# Which of the boron interstitials in crystals that contain carbon has the wanted defect formation energy

Using PBEsol in VASP, we calculate the defect formation energy of 12 boron interstitials in crystals that contain carbon one by one until a value of 5.78 eV, within 0.10 eV, is found. The following table gives the maximum shift of a host atom for each candidate. All values come from earlier calculations.

| candidate | crystal structure | defect | max. shift of a host atom (Å) |
|---|---|---|---|
| NbVC | P3m1 | B interstitial, cell of 28 atoms | 0.094 |
| TiTaCN | R3m | B interstitial, cell of 29 atoms | 0.568 |
| YB2C2 | P4/mbm | B interstitial, cell of 41 atoms | 0.130 |
| Ta2AlC | P6_3/mmc | B interstitial, cell of 33 atoms | 0.256 |
| Ti3CN2 | P-3m1 | B interstitial, cell of 25 atoms | 0.452 |
| CsRbB2C14 | Imm2 | B interstitial, cell of 37 atoms | 0.704 |
| Ta2C | CdI2 type | B interstitial, cell of 28 atoms | 0.123 |
| Nb3C2I | P-3m1 | B interstitial, cell of 25 atoms | 1.469 |
| WC | WC type | B interstitial, −1.5% biaxial strain in the (0001) plane, cell of 37 atoms | 0.060 |
| TiNbC2 | P4/mmm | B interstitial, cell of 33 atoms | 0.278 |
| Zr3CN2 | P-3m1 | B interstitial, cell of 25 atoms | 0.459 |
| NbC | I4/mmm | B interstitial, +1.6% biaxial strain in the (001) plane, cell of 33 atoms | 0.307 |

The search is guided by a trend seen in earlier results for boron interstitials in crystals that contain carbon, namely that those with a larger maximum shift of a host atom mostly also have a higher defect formation energy.

1. We begin with the B interstitial in TiNbC2, whose defect formation energy comes out at 2.30 eV.
2. Since the value is too low, we choose the B interstitial in CsRbB2C14, which has a larger maximum shift of a host atom of 0.704 Å. The calculation yields 5.81 eV.

This is close enough to the target of 5.78 eV, so this is the crystal we set out to find.